**Finding the biaxial strain in the (0001) plane at which CdH2O2 (P-3m1) has the band gap we want**

Which biaxial strain in the (0001) plane brings the band gap of CdH2O2 (P-3m1) to 3.34 eV? We accept anything within 0.01 eV. To find out, we run HSE06@PBE in GPAW. The structures were relaxed beforehand. That was done with r2SCAN+D3(BJ). There are runs at -1, -0.5, 0, +0.5 and +1 %. Those are the only settings we can use.

Start with 0 %. The value comes out at 3.31 eV. That is too low. One run does not tell us which way to go, so we try +0.5 %. It gives 3.28 eV. Use the last two points for a linear estimate. That gives about -0.50 %. The available setting nearest to it is -0.5 %, with 3.34 eV. That result falls inside the tolerance. The search ends here, with three runs in total.

The table below lists every run described so far. They appear in the order in which they were done.

```
strain (%)  band gap (eV)
0                    3.31
0.5                  3.28
-0.5                 3.34
```